Calculations with SevenNet-0+D3(BJ) in SevenNet, one candidate at a time, should find which of 15 point defects in crystals that contain bismuth has a defect formation energy of 1.717 eV within 0.090 eV.

For each candidate, the maximum shift of a host atom is already known from earlier calculations:

| candidate | crystal structure | defect | max. shift of a host atom (Å) |
|---|---|---|---|
| ZrAg3Bi3S8 | R-3m | Ag-on-S antisite (5-fold site), cell of 30 atoms | 0.72 |
| BiSbTe2Se | R3m | Sb-on-Se antisite (6-fold site), cell of 30 atoms | 0.07 |
| Bi3SbTe5S | Cm | Bi vacancy (site 3 of 3), cell of 29 atoms | 0.26 |
| Bi2SO2 | I4/mmm | S vacancy, cell of 24 atoms | 0.08 |
| BiSBr | Pnma | S vacancy, cell of 23 atoms | 0.62 |
| BiSb3Te5Se | R3m | Bi-on-Sb antisite (site 3 of 3), cell of 30 atoms | 0.06 |
| BiSbSe3 | R3m | Se vacancy (next to 3 Bi), cell of 34 atoms | 0.19 |
| Bi3Te2S | P-3m1 | S interstitial, cell of 37 atoms | 0.81 |
| BiSb3Te6 | R3m | Bi-on-Sb antisite (site 1 of 3), cell of 30 atoms | 0.07 |
| BiTe | P-3m1 | Te vacancy (site 2 of 3), cell of 35 atoms | 0.25 |
| SrBi2O6 | P-31m | O vacancy, cell of 26 atoms | 0.27 |
| Bi4Te3S3 | P2/m | Bi-on-Te antisite (6-fold site), cell of 30 atoms | 0.04 |
| Bi2Te3 | R-3m | Bi vacancy, +1% biaxial strain in the (0001) plane, cell of 34 atoms | 0.15 |
| Bi4Sb2Te5Se | P3m1 | Sb-on-Bi antisite (site 3 of 4), cell of 36 atoms | 0.06 |
| Bi3SbTe4Se2 | – | Te-on-Bi antisite (site 2 of 3), sheet, cell of 20 atoms | 0.33 |

Among point defects in crystals that contain bismuth, a larger maximum shift of a host atom mostly goes with a higher defect formation energy, as earlier results show. The search uses this to choose its candidates.

For the Bi-on-Sb antisite in BiSb3Te5Se, the first candidate, the calculated defect formation energy is −0.305 eV. The result lies below the target. We therefore turn to the Ag-on-S antisite in ZrAg3Bi3S8, whose maximum shift of a host atom of 0.72 Å is larger, and obtain 2.040 eV. A linear estimate from the last two results points to a maximum shift of a host atom near 0.63 Å. The closest remaining candidate is the S vacancy in BiSBr (0.62 Å), which yields 1.720 eV. That matches the target of 1.717 eV, and the search stops after three runs.